This record follows a search for the share of S replaced by Se that brings the volume per atom of Cu3AsS4 (P-43m) to 18.51 Å³, within 0.20 Å³. All runs used PBEsol in the unnamed plane-wave code. Keep in mind that runs exist for 0, 25, 50, 75 and 100 % only.

The search begins with a run at 100 %. The result is 21.00 Å³. With the first run at the edge of the range and its value too high, there is just one direction left. We continue with 50 % and obtain 19.38 Å³.

A straight line through the last two runs reaches the target at about 23 %. The nearest setting available is 25 %, which gives 18.59 Å³. This meets the target within the tolerance. In total the search took three runs.